Calculations with PBEsol in VASP 6.6.1 serve to find the strain along [1-100] under uniaxial stress that brings the density of Zr3Cu4Ge2 (P-62m) to 8.01 g/cm³, to within 0.01 g/cm³. Calculations are available only at -1, 0, +1 and +2 %, so the answer must be chosen from these settings.

The search begins at +1 % with a value of 7.98 g/cm³. It is known that stretching a crystal usually lowers its density. The present value is too low, so the search moves to 0 % and obtains 8.01 g/cm³. With this result inside the tolerance, the search stops.